Target: volume per atom = 30.116 Å³ ± 0.500 Å³. Candidates: 15 crystals that contain tellurium. Method: PBE in CP2K, one candidate per run. The mean atomic mass of each candidate, known beforehand, is given in the table.

| candidate | structure | mean atomic mass (u) |
|---|---|---|
| Sn2TeS3 | C2 | 76.9 |
| Pd2TeSe | P-6m2 | 104.9 |
| CdSn2Pb3Te6 | Amm2 | 144.8 |
| TiFeTe | half-Heusler | 77.1 |
| Zn3TeSeS | P3m1 | 72.5 |
| Sn2Pb2Te3Se | Pmmm | 139.2 |
| MnCdTe2 | P-3m1 | 105.6 |
| Pb4TeSe2S | C2/m | 143.3 |
| Cd4Te2SeS | P2/m | 102.0 |
| Cd3Te2Se | C222 | 111.9 |
| Cd2Pb2Te3Se | Pmmm | 137.6 |
| Hf2Te2H3F | Fmmm | 79.3 |
| Pb5Te2S3 | R-3m | 138.7 |
| GeSnSb2Te3Se2 | Cm | 108.4 |
| Sc2BiSbTe4Se2 | Pm | 108.9 |

In earlier results for crystals that contain tellurium, the volume per atom mostly rises with the mean atomic mass: a higher mean atomic mass goes with a larger volume per atom. The candidates are chosen accordingly. Pb4TeSe2S is calculated first. Its volume per atom is 30.679 Å³. Too high. Next: Sn2Pb2Te3Se, with a lower mean atomic mass (139.2 u). Result: 33.092 Å³. The result for Sn2Pb2Te3Se runs counter to the expected trend and moves away from the target, which shows that more than the mean atomic mass is involved. Further candidates are calculated. Since the value lies above the target, Cd3Te2Se is chosen for its lower mean atomic mass of 111.9 u. It yields 30.572 Å³. This crystal is the one sought, and the search ends after three runs.